We sought the share of Ga replaced by In at which the volume per atom of AlGa3O6 (R3) reached 10.67 Å³ to within 0.10 Å³, using SevenNet-l3i5 calculations in SevenNet 0.13.0. Runs were possible only at 0, 33.3, 66.7 and 100 %.

We started at 0 %, which gave 9.72 Å³. Because the first run, at an extreme setting, already gave a value that was too low, the search could only move in one direction. 66.7 % came next and gave 11.03 Å³. A straight line through the last two runs reached the target at about 48 %. The nearest available setting was 33.3 %, which gave 10.47 Å³. Between the neighbouring settings 33.3 % and 66.7 % the result passed the target of 10.67 Å³, but both values were outside the tolerance. We therefore recorded 33.3 %, whose value of 10.47 Å³ was closest, and noted that a straight line between the two results reached the target at about 45 %.

The runs described above are summarised below in chronological order.

```
share replaced (%)  volume per atom (Å³)
0                                   9.72
66.7                               11.03
33.3                               10.47
```